I wanted to find the share of Ni replaced by Pt at which Ni4W (I4/m) had a mean nearest-neighbour distance of 2.65 Å, to within 0.01 Å, and ran PBEsol calculations in the unnamed plane-wave code to find it. The calculations could only be run at 0, 25, 50, 75 and 100 %.

The first run, at 0 %, gave 2.50 Å.

The result from the first run, made at an end setting, was too low. Because no setting existed past that end, the search could only continue in one direction, and 25 % gave 2.53 Å.

Still not far enough, though the direction was right, so I continued to 50 %. That gave 2.59 Å.

The last two runs, joined by a straight line, pointed to about 75 %. The closest setting I could use was 75 %, and it gave 2.65 Å.

That was within the tolerance of the target, so the search stopped there.